For AgCl (rock salt), the electron affinity should reach 4.265 eV, within 0.002 eV. The thickness of a film with (001) faces needed is found with TPSS in VASP 6.6.1. The crystal structures come from an earlier relaxation with r2SCAN. The choice is limited to 8.2, 10.9, 13.6 and 16.3 Å, since runs are possible only there.

A first run at 13.6 Å yields 4.271 eV.

Too high, but a single run gives no direction. A second run at 16.3 Å gives 4.311 eV.

The step moved away from the target. Going to the other side, at 10.9 Å, gives 4.266 eV.

That lies close enough to the target of 4.265 eV, and the search stops here.